Sought: the biaxial strain in the (0001) plane at which the minimum direct gap of TiCd2GeO6 (R3) reaches 2.252 eV, within 0.010 eV. This is answered by calculations with PBE in VASP 6.6.1. The available settings are limited to -2, -1, 0, +1 and +2 %.

First, -1 % is tried, giving 2.359 eV. Too high. Since one run does not show which way to go, -2 % is tried next and gives 2.387 eV. A straight line through the last two runs reaches the target at about +2.8 %. The nearest available setting, +2 %, gives 2.167 eV. The last two runs, joined by a straight line, point to about +0.5 %. At 0 %, the nearest available, 2.311 eV is obtained. A linear estimate from the last two runs puts the target near +0.8 %. The closest setting available is +1 %, which gives 2.247 eV. This is within the tolerance of the target, and the search ends.